A formation energy of −1.1412 eV/atom, within 0.1000 eV/atom, was sought among 12 crystals of space group P4/mmm by calculating one candidate at a time with WC in GPAW.

The candidates are listed below together with their mean nearest-neighbour distance, as determined in earlier calculations.

| candidate | mean nearest-neighbour distance (Å) |
|---|---|
| TiRu2W | 2.6293 |
| SrCa2SbN | 2.6503 |
| HfTaGe2 | 2.6429 |
| CsCd4AsN2 | 2.5387 |
| SrCaF4 | 2.3982 |
| YPbBi2 | 3.3656 |
| CaNiO2 | 2.0184 |
| MgZr2Ti | 2.9811 |
| SrMgF4 | 2.2714 |
| Al2Ir | 2.5500 |
| Al2Pt | 2.5749 |
| Zr2TiZn | 2.9326 |

For crystals of space group P4/mmm, earlier results indicate that the formation energy is mostly higher where the mean nearest-neighbour distance is larger. This was taken into account when the candidates were chosen.

The search was begun with SrMgF4, for which −3.5645 eV/atom was obtained.

As the value fell short of the target, Zr2TiZn, whose mean nearest-neighbour distance is larger at 2.9326 Å, was calculated next and gave −0.1167 eV/atom.

By a linear estimate from the two latest results, the target corresponds to a mean nearest-neighbour distance of about 2.7361 Å. The closest remaining candidate, SrCa2SbN at 2.6503 Å, yielded −1.0938 eV/atom.

With this, the sought crystal was found after three runs in total.